The question here is which of 11 crystals that contain nickel reaches a mean nearest-neighbour distance of 2.1905 Å, give or take 0.0100 Å. We calculated the mean nearest-neighbour distance one candidate at a time, using MACE-MPA-0 in MACE 0.3.16. The table below lists the mean atomic mass of each candidate, which we already know.

| candidate | structure | mean atomic mass (u) |
|---|---|---|
| Fe2Ni | cubic Laves | 56.79 |
| CoNi | R-3m | 58.81 |
| CoNiSiGe | Pmmm | 54.59 |
| NiRu2SiGe2 | P3m1 | 72.36 |
| NiSi3P4 | I-42m | 33.36 |
| CsYNi4As4 | C2/m | 75.63 |
| Ni2Cu3 | I4/mmm | 61.60 |
| Ni2PdPtGe4 | Pm | 88.68 |
| Co3Ni3As4P2 | Cm | 59.54 |
| NiCu2Pt | R-3m | 95.22 |
| NiPdSn8 | C222 | 111.48 |

Previous results for crystals that contain nickel suggest that the mean atomic mass and the mean nearest-neighbour distance tend to rise together: a higher mean atomic mass mostly means a larger mean nearest-neighbour distance. We let this guide our choice. First we calculated Fe2Ni: 2.4560 Å. This is higher than we want, so we went to NiSi3P4, whose mean atomic mass of 33.36 u is lower. We get 2.1973 Å. Since this is within the tolerance of the target, we can stop here.